Which of 11 crystals of space group Pm-3 reaches an elastic constant C11 of 415.63 GPa, within 10.00 GPa? We answer this with PET-OMat-S in UPET 0.3.1, calculating one candidate at a time. Each candidate already has a volume per atom from earlier calculations. The table collects these values.

| candidate | volume per atom (Å³) |
|---|---|
| Ta6AlNi | 17.008 |
| Nb6AlIn | 18.340 |
| ZnNiW6 | 15.323 |
| CoRhMo6 | 14.944 |
| Ta6ZnNi | 16.905 |
| Ta6AlPt | 17.491 |
| V6PtSi | 13.423 |
| CoPtW6 | 15.508 |
| CoNiMo6 | 14.495 |
| Ti6ZnNi | 15.598 |
| Ta6GeSn | 18.157 |

This trend holds for crystals of space group Pm-3 in earlier results: as the volume per atom gets larger, the elastic constant C11 mostly gets lower. It guides which candidate comes next.

For CoRhMo6, the first candidate, the calculation yields 388.68 GPa.

To raise the value, the next candidate is CoNiMo6, with a smaller volume per atom of 14.495 Å³. It gives 411.32 GPa.

That matches the target of 415.63 GPa within the tolerance, and the search ends after two runs.